The biaxial strain in the (100) plane is adjusted until the maximum zone-centre phonon frequency without LO shift of Ta2O5 (Cmmm) lies within 4.0 cm⁻¹ of 862.5 cm⁻¹. Each run uses PBEsol as implemented in VASP 6.6.1. The available runs cover the settings -1, 0, +1 and +2 %. No other setting can be run.

Starting at +2 %, the calculation returns 822.0 cm⁻¹. The first run was made at an extreme setting. Its result was too low. This left only the settings on one side as candidates. The next choice was +1 %, which gave 837.8 cm⁻¹. Drawing a straight line through the last two points places the target near -0.6 %. At -1 %, the nearest setting, the result is 872.8 cm⁻¹. A linear estimate puts the target at roughly -0.4 %. The nearest setting, 0 %, gives 854.9 cm⁻¹. The target of 862.5 cm⁻¹ is not reached within the tolerance by any available setting. It lies between the results for -1 % and 0 %, which are neighbours in the range. The result for 0 % is nearer, at 854.9 cm⁻¹. A linear estimate puts the target at about -0.4 %.

The table below lists every run described above, in the order in which it was made.

| strain (%) | max. phonon at Γ, no LO shift (cm⁻¹) |
|---|---|
| 2 | 822.0 |
| 1 | 837.8 |
| -1 | 872.8 |
| 0 | 854.9 |